Crystals with the wurtzite structure screened for a given minimum direct gap

Among 8 crystals with the wurtzite structure, we looked for a crystal with a minimum direct gap of 3.31 eV, within 0.10 eV. Each candidate was calculated separately with PBE0@PBE in GPAW. Structural relaxation had been carried out earlier with r2SCAN, and the relaxed structures were used as given. The following table lists the mean atomic mass, already known for each candidate.

| candidate | mean atomic mass (u) |
|---|---|
| SiGe | 50 |
| GaAs | 72 |
| AlAs | 51 |
| AlP | 29 |
| BP | 21 |
| MgTe | 76 |
| AlN | 20 |
| InP | 73 |

We used a trend seen in earlier results for crystals with the wurtzite structure: a higher mean atomic mass mostly went with a smaller minimum direct gap.

The calculation for the first candidate, BP, gave 4.27 eV. That was too high, so a crystal with a higher mean atomic mass came next: AlP, whose mean atomic mass was 29 u. It gave 3.89 eV. With the result too high, we chose SiGe, whose mean atomic mass of 50 u was higher. Its calculation gave 1.69 eV. The search was closed after three runs without a result. Judging by the computed values and the rule used to choose candidates, the wanted mean atomic mass lay between 29 u and 50 u. None of the untried candidates had a mean atomic mass in that interval. AlP's value of 3.89 eV was the closest one reached.